**Searching crystals of space group P2_1/c for a target effective hole mass**

Our goal is an effective hole mass of 0.285 mₑ, within 0.060 mₑ, among 13 crystals of space group P2_1/c. We run r2SCAN in VASP on one candidate at a time.

We start from the band gap of each candidate, which earlier calculations provide. The table shows the values.

| candidate | band gap (eV) |
|---|---|
| MgAs2P2 | 0.409 |
| LaLuAl2O6 | 3.851 |
| Sb2O5 | 0.960 |
| GeSnO4 | 1.848 |
| LuScAl2S6 | 1.244 |
| LiCO2 | 3.708 |
| YScAl2O6 | 3.891 |
| LaCuTeS | 0.686 |
| LuScAl2Se6 | 0.820 |
| HgP4 | 0.838 |
| K2TeCl6 | 3.029 |
| Ge2O3 | 2.215 |
| LuScAl2O6 | 3.704 |

Earlier results for crystals of space group P2_1/c show that those with a larger band gap mostly have a larger effective hole mass. We use this to guide the choice.

First we calculate K2TeCl6 and get 2.703 mₑ.

Too high. We pick LaCuTeS, whose band gap is smaller at 0.686 eV, and obtain 0.400 mₑ.

From a straight line through the last two results, the target should sit at a band gap of about 0.569 eV. MgAs2P2, with 0.409 eV, is the nearest remaining candidate and gives 0.301 mₑ.

That matches the target within the tolerance, and the search ends with this crystal.